### Which of the crystals that contain aluminium has the wanted effective electron mass

This search goes through 8 crystals that contain aluminium to find one with an effective electron mass of 0.042 mₑ, within 0.010 mₑ. Candidates are calculated one by one with r2SCAN, using the unnamed plane-wave code.

Before choosing, we collect what is already known. Earlier calculations provide the minimum direct gap for each candidate:

```
candidate            minimum direct gap (eV)
KTi2AlO6 (P4/mmm)                      1.973
Al2In2BiAs3 (Pm)                       0.307
YAlN2 (P4/mmm)                         0.929
Al3AgAs2Se2 (P-4m2)                    1.655
ScAlGa4N6 (Cm)                         2.838
Al2GaB3As6 (P3m1)                      0.429
La2YAl3O9 (P-3m1)                      4.029
AlGaIn4P6 (P3m1)                       1.078
```

For crystals that contain aluminium, earlier results give a useful rule: when the minimum direct gap is larger, the effective electron mass is mostly larger too. The choice below follows this rule.

We start with La2YAl3O9, which gives 0.531 mₑ. The result is above the target. The next choice is a crystal with a smaller minimum direct gap: Al2GaB3As6, at 0.429 eV. It gives 0.210 mₑ. Too high. Following the rule of thumb, we pick Al2In2BiAs3, with a smaller minimum direct gap of 0.307 eV. The result is 0.036 mₑ. This result is within the tolerance, so this is the crystal being sought.